# Matching a target minimum direct gap across crystals that contain phosphorus

We search 9 crystals that contain phosphorus for one with a minimum direct gap of 0.363 eV, within 0.090 eV, and calculate each candidate in turn with PBEsol in VASP. Previous calculations supply the volume per atom for all candidates. We list them here.

```
candidate	volume per atom (Å³)
B3AsP2 (P3m1)	12.23
AlB2P3 (I-4m2)	14.21
AlGa7P8 (P-4m2)	20.14
Ga5Sb4P (I-4)	26.60
Al5In2Sb5P2 (Cm)	27.72
Ga6As5P (Cm)	22.21
BaLaPbPO6 (F-43m)	13.46
LiZnP (half-Heusler)	15.24
P2Se5 (Fdd2)	28.16
```

The choice of candidates follows earlier results for crystals that contain phosphorus, in which those with a larger volume per atom mostly show a smaller minimum direct gap.

Our first calculation, for AlGa7P8, yields 1.431 eV. This is too high, so we move to a crystal with a larger volume per atom: Ga5Sb4P, with 26.60 Å³. It gives 0.295 eV. The search therefore ends with this crystal as the one we are looking for.